## Tuning the lattice parameter a of GeSb2Te2Se2 (I-4m2) through the pressure

The lattice parameter a of GeSb2Te2Se2 (I-4m2) is to be brought to 5.761 Å, within 0.010 Å, by choice of the pressure. Runs at several settings are calculated with LDA in VASP 6.6.1. The runs are restricted to 0, 1, 2 and 4 GPa.

The search is started at 0 GPa, where 5.840 Å results. Because pressure usually shortens the lattice parameters, a value that is too high indicates on which side the next setting should lie. The setting 2 GPa was taken and yielded 5.780 Å. The direction was right, but the step was too short. A run further on, at 4 GPa, gives 5.728 Å. The target of 5.761 Å could not be met within the tolerance. It lies between the results for 2 GPa and 4 GPa, two neighbouring settings, of which 2 GPa comes closer with 5.780 Å. Interpolating linearly between the two results, 5.761 Å is reached at about 2.7 GPa.